Calculations with r2SCAN in the unnamed code are used to find the strain along [1-100] under uniaxial stress at which MoN (P6_3/mmc) has a volume per atom of 9.985 Å³, to within 0.006 Å³. The choice is limited to 0, +0.8, +1.6 and +2.4 %, because runs were possible only at these settings.

At +0.8 %, the first calculation gives 10.030 Å³.

Up to this point the value was too high. It is known that stretching a crystal usually gives it more volume, so the search moved to 0 % and obtained 9.987 Å³. The result lies close enough to 9.985 Å³ to count as a match, and the search stopped here.